## Tuning the band gap of MgAl2O4 (spinel) by varying the strain along [110] under uniaxial stress

At which strain along [110] under uniaxial stress does the band gap of MgAl2O4 (spinel) come to 7.006 eV, within 0.009 eV? We answered this with HSE06 calculations in the unnamed plane-wave code. The crystal structures had been relaxed beforehand with r2SCAN. Only -1, 0, +1 and +2 % are available as settings for the runs.

A first calculation at 0 % yields 7.180 eV. The value is too high, and one run does not show which way to go. A run at +2 % gives 7.006 eV. This meets the target within the tolerance. The search required two runs.